# Strain along [0001] under uniaxial stress and the density of MoN (P6_3mc)

At which strain along [0001] under uniaxial stress does the density of MoN (P6_3mc) reach 8.956 g/cm³, within 0.008 g/cm³? Calculations with PBE in VASP answer this. The calculations can be done at -2, -1, 0, +1 and +2 % only.

A first run at 0 % gives 9.009 g/cm³. The current result is too high. Because stretching a crystal usually lowers its density, the search turned to +2 %, which gave 8.934 g/cm³. By a linear estimate from the last two runs, the target lies near +1.4 %. The closest setting is +1 %. Its result is 8.974 g/cm³. The search stops here with no match. The results for +1 % and +2 % enclose the target of 8.956 g/cm³, but neither is close enough. Of the two, +1 % is closer, with 8.974 g/cm³. A linear estimate puts the target at about +1.5 %.